**Finding the biaxial strain in the (001) plane that gives Si3N4 (Fd-3m) the wanted strain normal to the plane**

Calculations with PBEsol in the unnamed plane-wave code were used to determine the biaxial strain in the (001) plane for which Si3N4 (Fd-3m) reaches a strain normal to the plane of 0.53 %, within 0.10 %. The available runs are restricted to -1.5, -0.75, +0.75 and +1.5 %, and intermediate settings were not computed.

Starting at +1.5 %, we obtain −1.08 %.

So far the result is too low. Because a crystal that is stretched in a plane usually gets thinner across it, the search continued with +0.75 % and obtained −0.54 %.

By a linear estimate from the last two results the target lies near −0.74 %, so the next run was at −0.75 %, the closest available, giving 0.55 %.

That is close enough to the target, 0.53 %, and the search stops here after three runs.

All of these runs are collected in the following table in the order in which they were carried out.

<table>
<tr><th>strain (%)</th><th>normal strain (%)</th></tr>
<tr><td>1.5</td><td>−1.08</td></tr>
<tr><td>0.75</td><td>−0.54</td></tr>
<tr><td>−0.75</td><td>0.55</td></tr>
</table>